### Which pressure gives Al3Cu2Pt (Fmm2) the lattice parameter c we want

At what pressure does the lattice parameter c of Al3Cu2Pt (Fmm2) come to 8.6159 Å, to within 0.0070 Å? I looked for it with r2SCAN, run in VASP. The runs are limited to 0, 1.5, 3 and 4.5 GPa.

At 0 GPa, the first result is 8.6701 Å. Right now the value is too high. Since pressure usually shortens the lattice parameters, I moved to 1.5 GPa. The value there is 8.6341 Å.

The last step helped, but not enough. 4.5 GPa, further along, gives 8.5669 Å. A linear estimate through the last two runs points to about 2.3 GPa. 3 GPa is the nearest setting available, and it gives 8.5996 Å. Between the neighbouring settings 1.5 GPa and 3 GPa, the result passes through 8.6159 Å. Neither of them lands within the tolerance, though. 3 GPa comes closest, with 8.5996 Å. If the result changed linearly between them, the target would sit at roughly 2.3 GPa.